The question here is which strain along [100] under uniaxial stress brings the density of Sr2TiO4 (I4/mmm) to 4.855 g/cm³ within 0.004 g/cm³. It is answered with PET-OMat-S calculations in UPET 0.3.1. The choice is limited to -1, 0, +1 and +2 %, because runs were possible only at these settings.

At +2 %, the first calculation gives 4.830 g/cm³.
Up to this point the value was too low. It is known that stretching a crystal usually lowers its density, so the search moved to 0 % and obtained 4.883 g/cm³.
A linear estimate based on the last two runs points to about +1.1 %. We therefore run at +1 %, the closest available setting, and obtain 4.857 g/cm³.
The difference from the target is within the tolerance, and the search was complete after three runs.